**Matching a target band gap within crystals with the wurtzite structure**

This entry searches 9 crystals with the wurtzite structure for one whose band gap is 2.74 eV to within 0.10 eV. Candidates are calculated one after another with rSCAN, using VASP 6.6.1. The following table gives, for each candidate, the volume per atom obtained in earlier calculations.

| candidate | volume per atom (Å³) |
|---|---|
| CdTe | 35.407 |
| BeO | 6.825 |
| AlN | 10.342 |
| AlSb | 29.536 |
| AlAs | 22.855 |
| MgSe | 26.138 |
| AlP | 20.440 |
| ZnSe | 22.752 |
| ZnS | 19.545 |

Among crystals with the wurtzite structure, a larger volume per atom has generally gone together with a smaller band gap in earlier results, which helps to decide which candidate to try.

Starting with AlAs, the calculation gives 2.10 eV. To bring the result up, a crystal with a smaller volume per atom is needed, and AlP, with a volume per atom of 20.440 Å³, gives 2.29 eV. The value is too low, which points to a smaller volume per atom. The next choice, ZnS at 19.545 Å³, yields 2.78 eV. This result lies within the tolerance, and the crystal is the one sought.